**Target density for La4Zr3O12 (R-3): search over share of Zr replaced by Hf**

At which share of Zr replaced by Hf does the density of La4Zr3O12 (R-3) reach 7.135 g/cm³, within 0.090 g/cm³? We answer this with PBEsol calculations in Quantum ESPRESSO 7.5. Calculations can be done at 0, 33.3, 66.7 and 100 % only, which sets the resolution of the answer.

The first run, at 0 %, gives 6.602 g/cm³.
Run one was made at the edge of the available settings. Its value was too low, which leaves settings on one side only. Setting 66.7 % comes next and gives 7.765 g/cm³.
From the last two runs, a linear estimate gives 31 %. At 33.3 %, the closest available setting, the result is 7.190 g/cm³.
With this, the target is met and the search is complete.